Which of 13 crystals of space group Amm2 has a longitudinal speed of sound of 3.4 km/s within 0.1 km/s? To answer this, candidates were calculated one after another using PBEsol as implemented in the unnamed plane-wave code. For all candidates, the mean atomic mass is available beforehand, as listed below.

```
candidate    mean atomic mass (u)
Ta2WMoC4                    86.22
MgZnCd2Te4                 103.11
CoRh                        80.92
Ag5S4NCl2                   62.71
GaIn3BiAs3                 105.99
VMnB2                       31.88
Ta2NbN3                     82.80
Ti2TaPd3Ge3                 90.43
Ta5Nb3N8                    80.97
CoCu                        61.24
MgZnCd2O4                   47.31
Ti3Ag5                      85.37
GaIn3SbAs3                  95.09
```

The choice of the next candidate draws on earlier results for crystals of space group Amm2, in which a higher mean atomic mass was mostly accompanied by a lower longitudinal speed of sound. We began with Ta5Nb3N8, obtaining a longitudinal speed of sound of 7.1 km/s. This is too high, so a crystal with a higher mean atomic mass was chosen next: MgZnCd2Te4, with a mean atomic mass of 103.11 u. It gives 3.4 km/s. This crystal is therefore the one sought, and the search ends here.